Using r2SCAN in VASP 6.6.1, we seek the pressure for which the lattice parameter a of Cs2CdSeSO6 (R3m) comes to 5.66 Å, allowing a tolerance of 0.01 Å. Runs were possible at 0, 1.5, 3 and 4.5 GPa and at no other settings, which limits the question to these points.

Starting at 0 GPa, the calculation returns 5.76 Å. The value so far was too high. Because pressure usually shortens the lattice parameters, the next run used 3 GPa, which gave 5.69 Å. From the last two runs, a linear estimate puts the target at roughly 4.3 GPa. At 4.5 GPa, the closest setting available, the result is 5.66 Å. This lies within the tolerance, so the search ends here.